At which share of Sc replaced by Zr does the density of Sc6GaTe2 (P-62m) come to 7.33 g/cm³, within 0.10 g/cm³? Calculations with PET-OMat-S in UPET answer the question. For this question, the data set offers runs at 0, 16.7, 66.7, 83.3 and 100 % and nowhere else.

The search begins at 0 %, which gives 4.84 g/cm³. A value that is too low at the outermost setting leaves only one direction open. The search therefore tries 16.7 % next and obtains 5.23 g/cm³.

That step points the right way but falls short, so we go further, to 66.7 %, which yields 6.57 g/cm³. A straight line through the last two runs reaches the target at about 95 %. The nearest available setting is 100 %, which gives 7.33 g/cm³. That matches the target of 7.33 g/cm³ within the tolerance, and the search ends after four runs.